Calculations with r2SCAN in VASP 6.6.1 are used to determine the biaxial strain in the (10-10) plane at which LuYAl2O6 (P-3m1) reaches an in-plane stress of 4.34 GPa, allowing a deviation of 0.60 GPa. Calculations are available only at -2, -1, +1 and +2 %, so the answer can be given only in terms of these settings.

A first calculation at +2 % gives a value of 5.81 GPa. The present value is too high. Given that more stretching needs more tensile stress, the appropriate step is towards -1 %, and the run at that setting returned -3.11 GPa. Because the results at -1 % and +2 % lie on either side of the target, +1 %, a setting between the two, is chosen next, and it gives 2.99 GPa. Since the target of 4.34 GPa falls between the results at +1 % and +2 %, two adjacent settings, and neither is within the tolerance, the search concludes without a match. The nearer of the two is +1 %, which gave 2.99 GPa, and a linear interpolation suggests that the target would be reached near +1.5 %.